# Finding the right share of O replaced by S for a chosen formation energy in WMoO4 (single layer)

We look for the share of O replaced by S that gives WMoO4 (single layer) a formation energy of −1.19 eV/atom, within 0.05 eV/atom. Each run is a PBEsol calculation in Quantum ESPRESSO 7.5. Runs were possible at a fixed set of settings only. These were 0, 25, 50, 75 and 100 %.

The first run is at 0 %. It gives −2.02 eV/atom. The first run sat at one end of the range of settings, and its value was too low. That leaves only settings on one side. The next run uses 50 %. It gives −1.43 eV/atom. Draw a straight line through the last two points. It reaches the target near 70 %. At 75 %, the nearest option, the result is −1.17 eV/atom. That is within the tolerance, and the search ends.